Aim of this series: the share of Ga replaced by Al giving Ga2O3 (R-3c) a lattice parameter c of 13.32 Å within 0.02 Å, found from runs with r2SCAN in the unnamed plane-wave code. The runs were limited to 0, 25, 50, 75 and 100 %. No other settings were possible.

First run at 0 %: 13.44 Å.

The first run had used a setting at one end of the range, and its result was too high. Only settings on one side were left, so 50 % came next. It gave 13.19 Å.

The last two results, joined by a straight line, put the target near 24 %. The next run was at 25 %, the closest available, and gave 13.33 Å.

The search ended here, since the result was inside the tolerance. Total: three runs.